The question is at what strain along [110] under uniaxial stress the transverse strain of LaAlO3 (cubic perovskite) reaches -0.35 %, to within 0.06 %. It is answered by calculations with PBE+D4 in VASP 6.6.1. Runs can only be done at -3, -1.5, +1.5 and +3 %. Nothing in between is available.

First run at +3 %: -0.60 %. Because a crystal that is stretched in one direction usually shrinks across it, and the current value is too low, -1.5 % is the setting to try next. It gives 0.33 %.

The last two runs, joined by a straight line, point to roughly +1.8 %. Running at +1.5 %, the nearest available, gives -0.31 %. This meets the target of -0.35 % to within the tolerance, and the search ends.

The runs above are tabulated here in the sequence they were done.

<table>
<tr><th>strain (%)</th><th>transverse strain (%)</th></tr>
<tr><td>3</td><td>-0.60</td></tr>
<tr><td>-1.5</td><td>0.33</td></tr>
<tr><td>1.5</td><td>-0.31</td></tr>
</table>